Search for a target transverse speed of sound among crystals that contain thorium

This search aims to identify, among 13 crystals that contain thorium, one whose transverse speed of sound equals 2.109 km/s within 0.070 km/s. The transverse speed of sound of each candidate is computed individually with PBEsol in the unnamed plane-wave code.

The following table gives, for each candidate, the mean nearest-neighbour distance taken from earlier calculations.

```
candidate  structure  mean nearest-neighbour distance (Å)
Th2SiGe       Pmc2_1                                 2.88
Th8CdCu3        P422                                 2.96
ThAl            Cmcm                                 2.88
ThRu3B2       P6/mmm                                 2.34
ThNCl         P4/nmm                                 2.60
ThAl8Ni4      I4/mmm                                 2.59
ThSbSe        P4/nmm                                 2.99
ThAl8Pd4      I4/mmm                                 2.66
ThPd2Ge2      I4/mmm                                 2.63
ThAg2         P6/mmm                                 2.93
Th2GaH4       I4/mcm                                 2.20
ThPt3       P6_3/mmc                                 2.84
ThSc3As4       Pm-3m                                 2.81
```

Earlier results for crystals that contain thorium show that those with a larger mean nearest-neighbour distance mostly have a lower transverse speed of sound. This guides the choice of candidates.

The first candidate is ThSc3As4, with a calculated transverse speed of sound of 2.947 km/s. Since the value exceeds the target, the next candidate should have a larger mean nearest-neighbour distance. The calculation for ThSbSe, whose mean nearest-neighbour distance is 2.99 Å, gives 2.082 km/s. The result matches the target of 2.109 km/s within the tolerance, so this crystal is the one sought, found after two runs.